### Finding the share of La replaced by Lu that gives LaAlO3 (cubic perovskite) the right mean nearest-neighbour distance

This search looks for the share of La replaced by Lu that brings the mean nearest-neighbour distance of LaAlO3 (cubic perovskite) to 1.980 Å, to within 0.003 Å, using HSE06 in the unnamed code. Runs are available at 0, 25, 50, 75 and 100 % and at no other settings.

At 0 %, the opening run comes out at 2.045 Å. The search began at the edge of the range, where the result turned out too high. That narrowed the options to settings on one side only, and the following run, with 25 %, gives 2.027 Å.

Fitting a straight line to the last two points puts the target near 90 %. At 100 %, the nearest setting available, the result is 1.979 Å. That is within the tolerance, so the search ends there, after three runs.